# Phonon-limited resistivity at 300 K across a set of crystals that contain hafnium

The aim is to find, among 13 crystals that contain hafnium, one with a phonon-limited resistivity at 300 K of 29.74 μΩ cm within 3.00 μΩ cm. Candidates are calculated one after the other with PBEsol in the unnamed code. The table below lists the Drude plasma energy of each candidate from earlier calculations.

```
candidate  structure  Drude plasma energy (eV)
ScHf5          P-62m                       3.3
ZrHfC2         P-6m2                       4.1
Hf2PC          P-3m1                       3.7
ZrHfAlN3        I4mm                       5.5
HfWC2          P-3m1                       4.0
HfNbN           P3m1                       2.6
HfNbSi2         R-3m                       4.1
HfNbSi          P3m1                       4.4
HfB             Cmcm                       4.9
Hf2S        P6_3/mmc                       3.2
Hf2Ni         I4/mcm                       2.3
HfNbSi          Ima2                       3.8
HfTaC2          R-3m                       6.3
```

Earlier results for crystals that contain hafnium show that those with a higher Drude plasma energy mostly have a lower phonon-limited resistivity at 300 K. This trend guides the choice of candidates.

1. A first calculation for ScHf5 gives 37.59 μΩ cm.
2. Above the target, the search moves to a higher Drude plasma energy and takes HfNbSi (Ima2) (3.8 eV). This gives 28.79 μΩ cm.

This crystal meets the target of 29.74 μΩ cm within the tolerance, and the search stops.